This report tracks a search: we vary the biaxial strain in the (10-10) plane for GaN (wurtzite) until its mean nearest-neighbour distance reaches 1.956 Å within 0.001 Å, calculating with r2SCAN in VASP. We restrict the search to -2, -1, 0, +1 and +2 %, since the setup allows runs at these settings only.

The first run, at 0 %, gives 1.949 Å. The result so far is too low. Since stretching a crystal usually moves its atoms apart, the search moves to +1 %, which gives 1.953 Å. Drawing a straight line through the last two results, we expect the target at about +1.7 %. The closest setting we can use is +2 %, which gives 1.956 Å. The result matches 1.956 Å within the tolerance, and the search stops after three runs.